The task is to find, among 12 crystals that contain cobalt, one with a density of 10.955 g/cm³ ± 0.200 g/cm³. The candidates are calculated one after another with PBE in VASP 6.6.1.

For all candidates the mean atomic mass is known in advance:

```
candidate	structure	mean atomic mass (u)
Co2NiPtAs2	P-62m	86.9
Na2CoSnO4	C2/m	36.0
Fe3Co3Ni4	P4mm	57.9
FeCoB2	Amm2	34.1
SrCo2CO	Fmmm	46.7
Mn2Co2N	Cmmm	48.3
AlFe3Co4	Im-3m	53.8
In2Co3	R-3m	81.3
CoAgRu2	Pmmm	92.2
ZrCo6Ge6	P6/mmm	67.7
MnFeCoNi2	Pm	57.4
FeCoW2O8	P2	50.9
```

Among crystals that contain cobalt, earlier results show a common trend: the higher the mean atomic mass, the higher the density, in most cases. This trend directs the search.

The search begins with MnFeCoNi2, and the result is 8.240 g/cm³. The result is below the target. The next candidate should have a higher mean atomic mass, and Co2NiPtAs2 (mean atomic mass 86.9 u) gives 10.846 g/cm³. This matches the target of 10.955 g/cm³ within the tolerance. The crystal sought has been found.